My goal was to find, among 12 crystals that contain tungsten, one whose density comes to 18.80 g/cm³ within 0.50 g/cm³. I ran PET-MAD-S 1.6 calculations in UPET 0.3.1 for one candidate at a time. For guidance I used the known mean atomic mass of each candidate, given in this table.

| candidate | structure | mean atomic mass (u) |
|---|---|---|
| WC2 | P6_222 | 69.3 |
| Cs4WSnCl12 | P4/mmm | 70.0 |
| WMoSi4 | P4/mmm | 65.4 |
| W2MoSi3C3 | I4mm | 64.9 |
| Li6WGeS8 | P-42m | 34.7 |
| Ti2WMoC4 | C2/m | 52.9 |
| NbW2MoSi6Ge2 | Pm | 72.5 |
| Zr3WMo2N6 | P3m1 | 61.1 |
| Ta2W3C2N3 | Amm2 | 97.9 |
| TaW5 | P2/m | 183.4 |
| TiWGe2 | Pmm2 | 94.2 |
| NbWSi2Ge2 | C2/m | 79.7 |

I chose with one rule in mind: for crystals that contain tungsten, earlier results show the mean atomic mass and the density mostly rise together, so a higher mean atomic mass points to a higher density.

1. The first candidate was NbWSi2Ge2. Its density is 8.97 g/cm³.
2. As the last result was too low, the search moved to a higher mean atomic mass and took TaW5 (183.4 u), giving 18.75 g/cm³.

So this one fits, and I did not need to look further.